This search goes through 13 crystals that contain carbon, one at a time, until one shows a density of 6.38 g/cm³ within 0.20 g/cm³. Method: rev-vdW-DF2 in VASP. The table gives the mean atomic mass of each candidate, known in advance.

\begin{tabular}{lr}
\hline
candidate & mean atomic mass (u) \\
\hline
PbC2O4 (P-1) & 42.2 \\
GePb3C4 (Pmm2) & 92.8 \\
NbPC (R-3m) & 45.3 \\
Zr2Si3Sn2C3 (P3m1) & 54.0 \\
ZrGeSnC (P3m1) & 73.6 \\
GePb8C7 (P3m1) & 113.4 \\
GePbCS (P3m1) & 81.0 \\
TiSi3SnC3 (P3m1) & 35.9 \\
Nb2C (CdI2 type) & 65.9 \\
TiC (rock salt) & 29.9 \\
ZrPbCO (P3m1) & 81.6 \\
TaSi2C3 (Imm2) & 45.5 \\
GeSnC2 (R3m) & 53.8 \\
\hline
\end{tabular}

Earlier results for crystals that contain carbon show that those with a higher mean atomic mass mostly have a higher density. This guides the choice. The search begins with Nb2C, whose density is 7.82 g/cm³. The value lies above the target. A lower mean atomic mass is called for, and PbC2O4, at 42.2 u, gives 5.32 g/cm³. A linear estimate from the last two results points to a mean atomic mass near 52.2 u. The closest remaining candidate is GeSnC2, at 53.8 u, which gives 6.29 g/cm³. The search ends here, with this crystal as the answer.